### The biaxial strain in the (100) plane required for a target volume per atom in In2AsP (Pm)

A series of PET-OMAD-S calculations with UPET was used to identify the biaxial strain in the (100) plane at which the volume per atom of In2AsP (Pm) comes to 27.110 Å³, within 0.020 Å³. Calculations are available only at the following settings: 0, +0.5, +1 and +1.5 %.

We began at 0 %, which yields 26.770 Å³. It is known that stretching a crystal usually gives it more volume. As the value so far was too low, the search moved to +0.5 %, where the result was 26.934 Å³.

Drawing a straight line through the two most recent runs gives an estimate of about +1.04 %. The nearest setting available is +1 %, which yields 27.098 Å³. This agrees with the target of 27.110 Å³ within the tolerance, and the search ends after three runs.